## How the strain along [001] under uniaxial stress can be chosen to give InNi2Sb (Pmn2_1) a set density

For InNi2Sb (Pmn2_1), we look for the strain along [001] under uniaxial stress that brings the density to 9.24 g/cm³, allowing a deviation of 0.01 g/cm³, and we do so by running PBEsol calculations in VASP. Here the choice is limited: a run can be performed at -4.5, -3, -1.5 and 0 %, and at no other setting.

The search opens with a run at 0 %, which gives 9.16 g/cm³. We know that stretching a crystal usually lowers its density. With the current value too low, this points us toward -3 %, and the run there gives 9.23 g/cm³. The result therefore lies close enough to the target of 9.24 g/cm³, and we stop after two runs.